AlP (zinc blende): finding the strain along [001] under uniaxial stress that gives the wanted band gap

Using PBEsol in Elk, I searched for the strain along [001] under uniaxial stress at which AlP (zinc blende) has a band gap of 1.453 eV, to within 0.005 eV. The available runs cover 0, +0.8, +1.6 and +2.4 % and nothing in between.

I start at +2.4 % and get 1.360 eV. My first run used a setting at one end of the available range, and the value came out too low. That left only the settings on one side. I ran +1.6 % next, and it gave 1.390 eV. From a straight line through the last two runs I expect the target near -0.08 %, so I go to 0 %, the closest available. The result is 1.451 eV. That is within the tolerance, so I ended the search here after three runs.